The search covers 11 crystals that contain carbon for a maximum zone-centre phonon frequency without LO shift of 1123.41 cm⁻¹ ± 30.00 cm⁻¹. Each candidate is calculated separately with PET-OMat-S in UPET 0.3.1.

Earlier calculations provide the following mean nearest-neighbour distances for the candidates.

| candidate | structure | mean nearest-neighbour distance (Å) |
|---|---|---|
| HgGeB2C | Pmn2_1 | 1.95 |
| Y3Ti3Al2C2 | P4mm | 2.36 |
| NiCuBC | Amm2 | 1.83 |
| Zr2PC | P-3m1 | 2.44 |
| Sn6C5 | C2/m | 2.37 |
| Nb2CN | P-3m1 | 2.23 |
| TiTa5C3N3 | Imm2 | 2.10 |
| Hf4AlInC2 | P-6m2 | 2.47 |
| Zr5C2N3 | P-6m2 | 2.34 |
| MgAlB2C2 | Pmm2 | 1.86 |
| VWC2 | P3m1 | 1.98 |

The choice is guided by earlier results for crystals that contain carbon: where the mean nearest-neighbour distance is larger, the maximum zone-centre phonon frequency without LO shift is mostly lower. First run: HgGeB2C, giving 989.81 cm⁻¹. To raise the value, NiCuBC (mean nearest-neighbour distance 1.83 Å, so smaller) is tried: 1134.89 cm⁻¹. With this result inside the tolerance, this crystal is the answer. The search ends.